The target is a minimum direct gap of 5.030 eV for Ca2SiO4 (I4/mmm), with a tolerance of 0.005 eV. We vary the biaxial strain in the (100) plane and compute each setting with PBEsol in the unnamed plane-wave code. We restrict the calculations to the settings -1, 0, +1 and +2 %, since the setup admits no others.

Starting at 0 %, we find 5.072 eV.

We are above the target and do not yet know the direction, so we probe +1 %. The result is 5.031 eV.

The run at +1 % yields 5.031 eV, which lies within the tolerance. The search ends after two runs.